Target: a volume per atom of 25.33 Å³ for KNa3Al2In2 (P-4m2), within 0.01 Å³. Setting: strain along [110] under uniaxial stress. Method: MACE-MPA-0 in MACE. For this, the options are -0.5, 0, +0.5 and +1 %, with nothing outside that list.

The first run, at +1 %, gives 25.37 Å³. The current value is too high. It is known that stretching a crystal usually gives it more volume, so 0 % is the sensible next setting. It gives 25.29 Å³. Drawing a straight line through the last two results puts the target near +0.50 %. We run the nearest available setting, +0.5 %, and get 25.33 Å³. That falls within tolerance, which finishes the search in three runs.